Which of 11 crystals of space group P-3m1 has an effective electron mass of 0.205 mₑ, within 0.020 mₑ? The effective electron mass is calculated with PBEsol in VASP 6.6.1, one candidate at a time.

Earlier calculations give the minimum direct gap of each candidate:

| candidate | minimum direct gap (eV) |
|---|---|
| CaZn2As2 | 0.4 |
| BaNa2S2 | 3.0 |
| Na2PdC2 | 0.8 |
| YIn2BiO6 | 2.2 |
| LaYSc2O6 | 3.2 |
| Na2AgI3 | 2.4 |
| KNaSeO4 | 3.6 |
| SnSiO4 | 1.8 |
| LaLuAl2O6 | 3.6 |
| BaPb2S3 | 1.1 |
| Rb2Al2Sb2O7 | 3.6 |

Earlier results for crystals of space group P-3m1 show that those with a larger minimum direct gap mostly have a larger effective electron mass. This guides the choice of the next candidate. The first candidate is KNaSeO4, with an effective electron mass of 0.531 mₑ. The value exceeds the target. A crystal with a smaller minimum direct gap is next, SnSiO4 with 1.8 eV, and it gives 0.449 mₑ. Above the target: the next choice is CaZn2As2, with a smaller minimum direct gap of 0.4 eV, giving 0.192 mₑ. This crystal is the one sought, and the search ends.